The goal is a volume per atom of 9.6 Å³ for LiF (rock salt), within 0.2 Å³. We look for the share of Li replaced by Na that gives it. The runs use PET-OMAD-S in UPET. Nothing between the listed points is computed. The available settings are 0, 25, 75 and 100 %.

The search begins at 100 %, which gives 12.6 Å³. With the extreme setting yielding an excessive value in the first run, the remaining candidates all lie on a single side. The subsequent calculation at 25 % returns 9.5 Å³. This meets the target 9.6 Å³ within the tolerance. No more runs are needed.